Selecting a candidate by transverse speed of sound from crystals of space group I4_1md

To find which of 12 crystals of space group I4_1md reaches a transverse speed of sound of 4.27 km/s (within 0.10 km/s), candidates were run one by one with SevenNet-l3i5 in SevenNet. The table below lists the volume per atom of each candidate, taken from earlier calculations.

| candidate | volume per atom (Å³) |
|---|---|
| HfTiO4 | 11.70 |
| NbP | 16.12 |
| SiCO4 | 9.77 |
| LaAlGe | 23.67 |
| TaAs | 17.67 |
| HfGeO4 | 11.29 |
| TiSiO4 | 9.34 |
| NbN | 11.07 |
| NbAs | 17.85 |
| CrFeB2 | 8.28 |
| TiMoN | 12.24 |
| TiVO4 | 10.51 |

Earlier results for crystals of space group I4_1md show that those with a larger volume per atom mostly have a lower transverse speed of sound. This guides the choice of candidates.

The first candidate is NbAs, and its transverse speed of sound comes out as 3.02 km/s. Next, HfTiO4, picked for its smaller volume per atom of 11.70 Å³ because the last value was too low. It returns 3.72 km/s. Since the result falls short, TiSiO4 is chosen for its smaller volume per atom of 9.34 Å³. Result: 5.39 km/s. A straight line through the last two results puts the target at a volume per atom of about 10.92 Å³. Of the remaining candidates, NbN comes nearest (11.07 Å³), and it gives 4.20 km/s. That matches the target of 4.27 km/s, and the search ends after four runs.